### The shear strain between [001] and [110] that gives BaZrO3 (cubic perovskite) a chosen minimum direct gap

Runs with HSEsol in VASP 6.6.1 search for the shear strain between [001] and [110] that brings the minimum direct gap of BaZrO3 (cubic perovskite) to 4.87 eV, within 0.01 eV. These calculations used structures already relaxed with PBE. At 0, +0.75, +1.5 and +2.25 % a run is possible, and at no other setting.

Starting at +0.75 % yields 4.83 eV. Below target. A second run at +2.25 % is needed to see the direction, and it gives 4.75 eV.

The last two results, joined by a straight line, point to about 0.00 %. At 0 %, the closest setting, the value is 4.87 eV. Here the search ends, since the result is within the tolerance.

Listed here in chronological order are all the runs just described.

```
strain (%),minimum direct gap (eV)
0.75,4.83
2.25,4.75
0,4.87
```